This search determined the biaxial strain in the (0001) plane at which the density of ZnCdTe2 (P3m1) equalled 5.564 g/cm³ within 0.010 g/cm³, using PBE in VASP. The runs were restricted to the following settings: -2.4, -1.6, -0.8 and 0 %.

A first calculation at -0.8 % yielded 5.536 g/cm³. The value so far was too low. Since stretching a crystal usually lowers its density, the next run used -1.6 %, which gave 5.599 g/cm³. The results for the neighbouring settings -1.6 % and -0.8 % lay on either side of 5.564 g/cm³, and both were outside the tolerance. The closest was 5.536 g/cm³, obtained with -0.8 %. Interpolating linearly between the two results gave about -1.16 % for the target.